Y2SeO2 (P-3m1), density. Want 5.425 g/cm³, within 0.005 g/cm³. Will scan strain along [0001] under uniaxial stress. SevenNet-l3i5 calculations in SevenNet 0.13.0. We can compute at -2, -1, 0, +1 and +2 % and at no other settings.

Run 1, at -1 %, gives 5.451 g/cm³.
Value too high at this point. Stretching a crystal usually lowers its density, so we try 0 % next. The run gives 5.428 g/cm³.
The result is within the tolerance. The search is finished after two runs.